The aim is to find the pressure at which Y2O3 (P-3m1) has a maximum zone-centre phonon frequency without LO shift of 506.01 cm⁻¹ within 2.00 cm⁻¹, using PBE calculations in Quantum ESPRESSO. Runs are available only at 0, 2.5, 5 and 10 GPa.

We begin at 0 GPa and obtain 484.75 cm⁻¹. The first result, obtained at the outermost setting, is under the target. All remaining settings therefore lie in one direction, and the next run, with 5 GPa, gives 506.00 cm⁻¹. This meets the target of 506.01 cm⁻¹ within the allowed deviation. No further runs are needed.